Calculations with HSE06@PBE in GPAW 26.7.0 were used to find the strain along [100] under uniaxial stress that brings the band gap of Ba2In2O5 (Ima2) to 2.19 eV within 0.01 eV. All crystal structures were relaxed beforehand with PBEsol. Calculations are available only at -2, -1, 0, +1 and +2 %.

The first run, at 0 %, gives 2.28 eV. This is above the target. A single run does not show which direction to take, so a second run was made at −1 %, giving 2.33 eV. From a straight line through the previous two runs, the target is expected at about +1.8 %. The next run was therefore made at +2 % and gives 2.19 eV. The result agrees with the target of 2.19 eV within the tolerance, so no further runs were made.